The question was at which biaxial strain in the (0001) plane the density of Cs6Cl4O (R-3c) would be 3.59 g/cm³, with a tolerance of 0.01 g/cm³. It was answered by runs with PBE in Quantum ESPRESSO. The available settings were limited to -2, -1, 0, +1 and +2 %, and no runs were made at other values.

The search began at +1 %, where the calculation gave 3.48 g/cm³. The result up to this point was too low. Because stretching a crystal usually lowers its density, the setting was changed to -1 %. This gave 3.59 g/cm³. The target was reached at -1 %, where the result was 3.59 g/cm³. In total, two runs were made.